## Which pressure gives ZrInCu2 (Heusler) the entropy at 298 K we want

So for ZrInCu2 (Heusler), we're looking for the pressure where the entropy at 298 K comes out at 36.7 J/(K·mol of atoms), within 0.1 J/(K·mol of atoms). The runs are PBEsol, done in VASP. The choices are 0, 2, 4, 6 and 8 GPa. Those are the only settings we can run.

The first run is at 0 GPa, and it gives 37.4 J/(K·mol of atoms). Too high at the extreme setting. So we can drop that end and look only the other way. 2 GPa is next. The result is 36.7 J/(K·mol of atoms). That is close enough to 36.7 J/(K·mol of atoms). The search is done after two runs.